My goal was a transverse strain of 0.30 % for Al3GaIn2N6 (Cm), within 0.07 %, by adjusting the strain along [100] under uniaxial stress. I did the calculations in UPET 0.3.1 at the PET-MAD-S 1.6+D3(BJ) level. The settings available to me are -2.4, -1.2, +1.2 and +2.4 %, and nothing in between.

The first calculation was at -2.4 %. It came out at 0.65 %.
The last result was too high, and since a crystal that is stretched in one direction usually shrinks across it, -1.2 % was the sensible next setting. That run gave 0.32 %.
That falls within the tolerance, so I did not need further runs. It took two runs in all.